# Screening crystals of three elements by maximum zone-centre phonon frequency without LO shift

The search is for a crystal among 13 crystals of three elements whose maximum zone-centre phonon frequency without LO shift is 229 cm⁻¹, within 20 cm⁻¹. Candidates are calculated one at a time with PBE in VASP. The candidates and their known mean atomic masses are as follows.

| candidate | structure | mean atomic mass (u) |
|---|---|---|
| SrSnO3 | cubic perovskite | 51 |
| Y2TeO2 | I4/mmm | 67 |
| CdAg2Au | P3m1 | 131 |
| VAlC2 | R3m | 25 |
| Cs3BrCl2 | Immm | 92 |
| MgZrO3 | R3c | 33 |
| Ti2CdPb | Pmmm | 104 |
| TiSnO4 | Pnc2 | 38 |
| Al5CuS8 | F-43m | 32 |
| SrBrF | P4/nmm | 62 |
| CsGaF4 | I-4m2 | 46 |
| Ga2InP3 | P3m1 | 58 |
| Sc2PdPt | Heusler | 98 |

Previous results for crystals of three elements show mean atomic mass and maximum zone-centre phonon frequency without LO shift mostly moving in opposite directions, those with a higher mean atomic mass having a lower maximum zone-centre phonon frequency without LO shift. This guides the selection.

Y2TeO2 is taken first, with a result of 500 cm⁻¹. The value exceeds the target, so the search moves to a higher mean atomic mass, taking Sc2PdPt (98 u). Its result is 241 cm⁻¹. This crystal is therefore the one sought, and the search ends.